Biaxial strain in the (0001) plane required for a target mean nearest-neighbour distance in AlBN2 (P3m1)

This entry documents a search for the biaxial strain in the (0001) plane at which AlBN2 (P3m1) attains a mean nearest-neighbour distance of 1.657 Å (tolerance 0.001 Å), using r2SCAN in the unnamed code. Calculations are available only at the following settings: -3, -1.5, 0, +1.5 and +3 %.

At 0 %, the initial calculation yields 1.664 Å.
As stretching a crystal usually moves its atoms apart, and the value obtained so far was too high, the search continued with −1.5 %. The result was 1.657 Å.
With 1.657 Å at −1.5 %, the target of 1.657 Å is met. In total, two runs were required.